The task is to find a density of 7.148 g/cm³, within 0.200 g/cm³, among 13 crystals that contain oxygen. Candidates are calculated one at a time using LDA in the unnamed code. The known mean atomic mass of all candidates is listed in the following table.

| candidate | structure | mean atomic mass (u) |
|---|---|---|
| CaHf2PbO6 | P4/mmm | 70 |
| Ba2TiRuO6 | P4/mmm | 52 |
| Sr2HfSnO6 | C2/m | 57 |
| YNbCd2O6 | Fm-3m | 50 |
| MgZnO2 | R-3m | 30 |
| LaAlO3 | cubic perovskite | 43 |
| Sr2ZrHfO6 | I4/m | 54 |
| Na3InO2 | Pmmm | 36 |
| CaTi2PbO6 | P4/mmm | 44 |
| SrCaPb2O6 | I-42m | 64 |
| BaSrNb2O6 | Fm-3m | 51 |
| MoSO6 | P42_12 | 28 |
| SrCaSn2O6 | P4/mmm | 46 |

For crystals that contain oxygen, earlier results link a higher mean atomic mass to a higher density in most cases. Candidates are picked with this in mind.

Starting with MoSO6, we obtain 3.760 g/cm³. Since the value is below the target, we turn to Sr2HfSnO6, with a higher mean atomic mass of 57 u. It returns 7.272 g/cm³. This is within the tolerance, so this crystal is the one sought.